We search for the pressure that gives Fe5Co2Ni2Pd (P4/mmm) a lattice parameter a of 2.958 Å within 0.002 Å. The lattice parameter a is calculated with PBE in GPAW. Only the settings 0, 2, 4 and 6 GPa are available for calculation.

A first calculation at 0 GPa gives 2.980 Å.

The last result was too high. The relevant physical fact is that pressure usually shortens the lattice parameters. Accordingly, 4 GPa was chosen next. This run gave 2.959 Å. The deviation from 2.958 Å is within the tolerance. In total, the search took two runs.